This search looks among 11 crystals of space group Pmmm that contain ruthenium for one with a formation energy of 0.139 eV/atom, within 0.030 eV/atom. Candidates are calculated one by one with PBEsol in VASP 6.6.1. We start from known values of the mean nearest-neighbour distance. Earlier calculations give them for all candidates, as listed below.

| candidate | mean nearest-neighbour distance (Å) |
|---|---|
| AlRhRu | 2.502 |
| Co2NiRuSi8 | 2.315 |
| Al4NiCu2Ru | 2.526 |
| TiCoRuMo | 2.625 |
| TaCoAgRu | 2.639 |
| NbCoAgRu | 2.638 |
| Co2PtRuSi8 | 2.325 |
| NiPdPtRu | 2.660 |
| Co2PdRuSi8 | 2.322 |
| Co3RuSi8 | 2.313 |
| Al4NiPt2Ru | 2.558 |

Earlier results for crystals of space group Pmmm that contain ruthenium show a trend. Those with a larger mean nearest-neighbour distance mostly have a higher formation energy. We use this to guide the choice.

The search begins with NbCoAgRu. Its formation energy is 0.094 eV/atom. The value falls short of the target. NiPdPtRu, whose mean nearest-neighbour distance is larger at 2.660 Å, is calculated next. It gives 0.134 eV/atom. This crystal is the one we looked for. The search ends here.